Screening crystals of two elements for a target band gap

Task: among 11 crystals of two elements, find one with a band gap of 2.370 eV ± 0.100 eV. Each candidate is calculated separately with PBE+D3(BJ) in Quantum ESPRESSO 7.5. All crystal structures had been relaxed with r2SCAN before these calculations.

The mean atomic mass of each candidate is already known:

| candidate | mean atomic mass (u) |
|---|---|
| LiF (rock salt) | 12.97 |
| CdP2 (Pna2_1) | 58.12 |
| Cd3Sb2 (Pn-3m) | 116.15 |
| CdP2 (Pa-3) | 58.12 |
| ZnS (P4_2/mnm) | 48.72 |
| GaAs (zinc blende) | 72.32 |
| Sb2O3 (P4_2/mcm) | 58.30 |
| ZnF2 (rutile) | 34.46 |
| Cd3As2 (Pn-3m) | 97.41 |
| MgSe (rock salt) | 51.64 |
| Bi2O3 (P4_2/mcm) | 93.19 |

Guide for the choice: in earlier results for crystals of two elements, the band gap was mostly smaller where the mean atomic mass was higher.

We start with LiF and obtain 9.321 eV.

The result is above the target. We move to a higher mean atomic mass and take Bi2O3 (93.19 u), which gives 0.000 eV.

Linear estimate: mean atomic mass ≈ 72.79 u. Closest remaining candidate: GaAs, at 72.32 u. Result: 0.463 eV.

Too low, so next comes a crystal with a lower mean atomic mass: MgSe, at 51.64 u. It gives 1.800 eV.

A straight line through the last two results puts the target at a mean atomic mass of about 42.82 u. Nearest among the rest is ZnS (48.72 u), which gives 2.304 eV.

ZnS reaches 2.304 eV, close enough to 2.370 eV, and the search ends after five runs.